Which of these 17 crystals that contain zinc has a minimum direct gap of 2.848 eV, give or take 0.100 eV? We go through them one by one, computing the minimum direct gap with PBE in SIESTA 5.4.2. Each candidate's mean atomic mass is already available, as listed here:

| candidate | mean atomic mass (u) |
|---|---|
| ZnHgSeS (P3m1) | 94 |
| CaMgZn2O4 (P-42m) | 32 |
| Zn3BeS4 (P3m1) | 42 |
| Zn4CdSe4S (R3m) | 72 |
| ZnCd3Hg2Te6 (P3m1) | 131 |
| ZnSe (zinc blende) | 72 |
| Mg5ZnO6 (C2/m) | 24 |
| ZnHgS2 (R3m) | 83 |
| Zn2TeS (R3m) | 73 |
| LaZnPO (P4/nmm) | 63 |
| Mg6ZnCdO8 (P4/mmm) | 28 |
| ZnIn2O4 (spinel) | 51 |
| Zn2TeSe (P3m1) | 84 |
| Zn3P2 (P4_2/nmc) | 52 |
| ZnIn2Se4 (Aem2) | 87 |
| K4ZnAsP (R3m) | 47 |
| CaZn3O4 (P3m1) | 38 |

Earlier results for crystals that contain zinc show that a higher mean atomic mass mostly goes with a smaller minimum direct gap, and we use that to pick the next candidate.

1. The first candidate is Zn2TeS, with a minimum direct gap of 0.396 eV.
2. The value is too low. The next choice is therefore Mg5ZnO6, which has a lower mean atomic mass of 24 u, and its result is 3.710 eV.
3. Following a straight line through the last two results lands at a mean atomic mass near 37 u. CaZn3O4, at 38 u, is the nearest remaining match, and it gives 0.831 eV.
4. A straight line through the last two results puts the target at a mean atomic mass of about 28 u. Among the candidates left, Mg6ZnCdO8 comes nearest with 28 u, and it gives 2.851 eV.

That matches the target of 2.848 eV, so this is the crystal the search was after.